**A target maximum zone-centre phonon frequency without LO shift among crystals that contain aluminium**

The search looks among 12 crystals that contain aluminium for one with a maximum zone-centre phonon frequency without LO shift of 1170.1 cm⁻¹, within 30.0 cm⁻¹. Each candidate is calculated in turn with GFN1-xTB in tblite 0.8.0.

For all candidates, the mean atomic mass is known in advance. The values are as follows.

\begin{tabular}{lr}
\hline
candidate & mean atomic mass (u) \\
\hline
AlB4P2N3 (Cm) & 17.42 \\
AlB5P3N3 (C2) & 18.00 \\
Al2Ga3BiAs4 (R3m) & 77.18 \\
AlGa2As3 (P3m1) & 65.20 \\
Al5As2P3 (C2) & 37.77 \\
Al5AsP4 (I-4) & 33.37 \\
AlB5As6 (Amm2) & 44.21 \\
Al5Ga2Sb2As5 (R3m) & 63.75 \\
AlGa2BiP4 (Pm) & 62.41 \\
Al2GaAsP2 (Imm2) & 43.43 \\
AlGa6Sb2As5 (Cm) & 75.96 \\
Al5AsP4 (I-4m2) & 33.37 \\
\hline
\end{tabular}

Earlier results for crystals that contain aluminium suggest a rule. A higher mean atomic mass mostly comes with a lower maximum zone-centre phonon frequency without LO shift. Candidates were chosen with this in mind. Al5Ga2Sb2As5 is calculated first. Its maximum zone-centre phonon frequency without LO shift comes out as 356.9 cm⁻¹. This is too low. A crystal with a lower mean atomic mass is next. This is AlB4P2N3, with a mean atomic mass of 17.42 u. It gives 1167.0 cm⁻¹. The crystal meets the condition. The search took two runs.